Crystals of three elements screened for a given effective electron mass

Among 8 crystals of three elements, one with an effective electron mass of 0.32 mₑ, within 0.01 mₑ, was sought. Each candidate was calculated in turn with PBE+D4 in CP2K. The structures used here came from an earlier relaxation with PBE+D3(BJ).

Earlier calculations had already given the band gap of every candidate. These values are listed below.

```
candidate	structure	band gap (eV)
GaIn3Se4	Cm	0.3
B4PN3	Pmm2	0.5
As4Se3S3	Cm	0.8
MgZnBr4	P2/m	3.3
In3Se2S	Cm	0.4
Ga4TeSe3	P3m1	0.4
AlB5N6	R32	3.7
Al2PN	P-6m2	0.4
```

Among crystals of three elements, earlier results had shown that the effective electron mass was mostly larger where the band gap was larger. The candidates were picked with this in mind. The first candidate was In3Se2S, with an effective electron mass of 0.08 mₑ. Since the value fell short of the target, B4PN3, with its larger band gap of 0.5 eV, was taken next, giving 0.32 mₑ. This was the crystal that was sought, and the search stopped after two runs.